Which of 10 crystals that contain tantalum has a Debye temperature of 302.5 K, within 10.0 K? The Debye temperature is calculated with PET-OMAD-S in UPET, one candidate at a time.

The following table lists the mean atomic mass of each candidate, which is already available.

```
candidate             mean atomic mass (u)
TaNbTe8 (P422)                       129.5
ZrTaAl2 (P4/mmm)                      81.5
Ta2Nb2TeC2S (Pmn2_1)                  91.4
Ta4W5 (P-3m1)                        182.6
TaNbP2 (Pm)                           84.0
Ta2Nb2V3N7 (C2/m)                     57.0
TaNbCN (P31m)                         75.0
Ta3Al2Si2C3 (R3m)                     68.9
Ta2PbO6 (P-31m)                       73.9
Ta5NbRu6 (C2/m)                      133.7
```

Earlier results for crystals that contain tantalum show that those with a higher mean atomic mass mostly have a lower Debye temperature. This trend guides the choice of candidates.

The first candidate is Ta4W5, with a Debye temperature of 269.4 K. The result falls short of the target. The next candidate therefore has a lower mean atomic mass: Ta5NbRu6 (133.7 u), which gives 305.0 K. This crystal meets the target of 302.5 K within the tolerance, and the search stops.